Target electron affinity search in sheets that contain selenium

Which of 16 sheets that contain selenium has an electron affinity of 4.91 eV, within 0.08 eV? The electron affinity is calculated with HSE03 in VASP, one candidate at a time. Relaxation of the structures had been done with PBE ahead of these runs. Known values of the band gap, from earlier calculations, for each candidate:

| candidate | band gap (eV) |
|---|---|
| SnSe2 | 1.264 |
| Sb2Se3 | 1.090 |
| Mo3Se2S4 | 1.889 |
| HfPtSe4 | 0.744 |
| HfSeS | 1.226 |
| InSe | 2.200 |
| Hf2Se3S | 1.187 |
| Ga7InSe5S3 | 2.444 |
| Ge2SeS | 1.737 |
| Ga2SeS | 2.695 |
| Hf2TeSeS2 | 0.427 |
| SbAsTe2Se | 0.930 |
| PtSnSe4 | 1.417 |
| TiSn3SeS7 | 1.084 |
| Mo2SeS3 | 1.918 |
| GeSe | 1.450 |

Guiding the choice is a trend from earlier results for sheets that contain selenium: those with a larger band gap mostly have a smaller electron affinity.

Starting with InSe gives 3.61 eV.

Below target, so the search moves to a smaller band gap: Sb2Se3 at 1.090 eV gives 4.41 eV.

Since the result falls short of the target, HfPtSe4 follows, with a smaller band gap of 0.744 eV, and yields 4.86 eV.

This is the crystal that was looked for. It meets 4.91 eV, and the search needed three runs.